### Determination of the biaxial strain in the (001) plane at which Ti2BrN2Cl (Pmm2) attains a target maximum zone-centre phonon frequency without LO shift

It was to be determined at which biaxial strain in the (001) plane the maximum zone-centre phonon frequency without LO shift of Ti2BrN2Cl (Pmm2) comes to 638.16 cm⁻¹ within 4.00 cm⁻¹. Calculations were performed with CP2K 2026.2 at the LDA level. Only the settings -1.5, -0.75, 0, +0.75 and +1.5 % can be used for the runs.

At 0 %, a value of 676.58 cm⁻¹ was obtained in the first run. The first value lies above the target. To establish which way to proceed, a second run was carried out at -0.75 %. The result was 696.21 cm⁻¹.

Drawing a straight line through the last two points yields about +1.47 % for the target. The next run was therefore performed at +1.5 %, giving 638.49 cm⁻¹. The tolerance is met, and the search is concluded with three runs in total.